**Searching among crystals of space group P-62m for a prescribed maximum zone-centre phonon frequency without LO shift**

To identify which of 12 crystals of space group P-62m reaches a maximum zone-centre phonon frequency without LO shift of 704.69 cm⁻¹ within 20.00 cm⁻¹, the maximum zone-centre phonon frequency without LO shift is calculated candidate by candidate with SevenNet-l3i5 as implemented in SevenNet.

For each candidate, the bulk modulus obtained in earlier calculations is given in the table below.

```
candidate   bulk modulus (GPa)
Ti2Ta4C3N3              286.23
Na2OsSe4                 28.57
Mg4AsBr5                 31.27
ZrHfMn2Si2              123.59
Ta6Si2B                 213.04
Ta4Ru2C3N3              175.23
NiPdGe                  154.04
Mg4AsI5                  24.13
KNa2Te3                  20.34
Zr6NiGe2                123.30
Mg4AsCl5                 37.20
Ta2NbP3                 199.10
```

Earlier results indicate that, within crystals of space group P-62m, the maximum zone-centre phonon frequency without LO shift mostly rises with the bulk modulus: those with a higher bulk modulus have a higher maximum zone-centre phonon frequency without LO shift. The search was directed on this basis.

1. For Zr6NiGe2, the first crystal calculated, the maximum zone-centre phonon frequency without LO shift comes out as 220.44 cm⁻¹.
2. This result is too low, so a crystal with a higher bulk modulus is taken next: Ti2Ta4C3N3, with a bulk modulus of 286.23 GPa. It gives 716.97 cm⁻¹.

This crystal meets the target within the tolerance and is thus the one being looked for.